### NaBr (rock salt): finding the biaxial strain in the (111) plane that gives the wanted density

This report tracks a search: we vary the biaxial strain in the (111) plane for NaBr (rock salt) until its density reaches 3.30 g/cm³ within 0.01 g/cm³, calculating with PET-MAD-S 1.6 in UPET. We restrict the search to -1.5, -0.75, 0, +0.75 and +1.5 %, since the setup allows runs at these settings only.

The first result is 3.25 g/cm³, at 0 %. The last run leaves the value too low. It is known that stretching a crystal usually lowers its density. Accordingly, the next run takes -0.75 %, giving 3.27 g/cm³. A linear estimate from the last two runs puts the target near -1.87 %. We run the nearest available setting, -1.5 %, and get 3.30 g/cm³. The result matches 3.30 g/cm³ within the tolerance, and the search stops after three runs.

For reference, the table below gives each run described so far, in the order of execution.

```json
[
  {"strain (%)": 0, "density (g/cm³)": 3.25},
  {"strain (%)": -0.75, "density (g/cm³)": 3.27},
  {"strain (%)": -1.5, "density (g/cm³)": 3.30}
]
```